## Tuning the band gap of ScAlGaN3 (P3m1) by shear strain between [0001] and [11-20]

At which shear strain between [0001] and [11-20] does the band gap of ScAlGaN3 (P3m1) reach 1.64 eV, within 0.01 eV? r2SCAN+rVV10 calculations in VASP are used to find out. Only 0, +1.8, +3.6 and +5.4 % can be used as settings for the runs.

A first calculation at +5.4 % returns 1.58 eV.

At the end of the range, the first run fell short of the target. That leaves the settings on one side only. With +1.8 %, the result is 1.68 eV.

By a linear estimate, the target lies at about +3.2 %. The next run uses +3.6 %, the nearest available, and gives 1.63 eV.

With the result this close to 1.64 eV, within the tolerance, no further runs are needed. The search took three runs.